**Search over pressure for a target minimum direct gap in KCl (rock salt)**

The question was at which pressure the minimum direct gap of KCl (rock salt) reaches 6.099 eV, within 0.050 eV. We answered it with PW91 calculations in Quantum ESPRESSO. Runs were only possible at 0, 2, 4 and 8 GPa.

The first run, at 2 GPa, gave 5.441 eV. Too low. With only one point the direction was unclear, so we ran a second calculation at 4 GPa, which gave 5.691 eV. The last two runs, joined by a straight line, pointed to about 7.3 GPa. The next run was at 8 GPa, the nearest available setting, and gave 6.083 eV. That result met the target of 6.099 eV, and no further runs were made.

All runs described above are listed below in the order in which they were made.

| pressure (GPa) | minimum direct gap (eV) |
|---|---|
| 2 | 5.441 |
| 4 | 5.691 |
| 8 | 6.083 |